**Si3As3N (P6_3/m): setting the density by biaxial strain in the (0001) plane**

Calculations in VASP with PBEsol are used here. They should find the biaxial strain in the (0001) plane at which Si3As3N (P6_3/m) reaches a density of 3.663 g/cm³, within 0.009 g/cm³. We may pick from -1.5, 0, +1.5 and +3 %. No other setting can be run.

First try: 0 %. This gives 3.792 g/cm³.

Our value is too high. Because stretching a crystal usually lowers its density, the search moves toward +3 %. That run gives 3.661 g/cm³.

This is close enough to 3.663 g/cm³. The answer is +3 %, with 3.661 g/cm³, after two runs.